The question here is what biaxial strain in the (001) plane brings the in-plane stress of Si4Ge5Pb (I-4m2) to 0.993 GPa, to within 0.200 GPa. Calculations with PET-OMAD-S in UPET 0.3.1 answer it. The runs are limited to the following settings: -2, -1, +1 and +2 %.

Starting point −2 %, result −2.098 GPa.

More stretching needs more tensile stress. Given that the value is too low, +1 % is the sensible next setting, and it gives 0.934 GPa. Good enough. The search ends here, after two runs in total.